Tuning the lattice parameter b of WMoTe4 (single layer) by share of Te replaced by Se

Goal: a lattice parameter b of 6.13 Å for WMoTe4 (single layer), within 0.02 Å, set by share of Te replaced by Se. All runs are PBEsol calculations in GPAW 26.7.0. Runs are possible only at 0, 12.5, 62.5, 87.5 and 100 %.

Starting at 0 % gives 6.26 Å.

The first run already used a setting at the end of the range, and its value came out too high. That leaves only the settings on one side of it, so the next run uses 62.5 %. It gives 6.13 Å. The result lies within the tolerance, and no further runs are needed.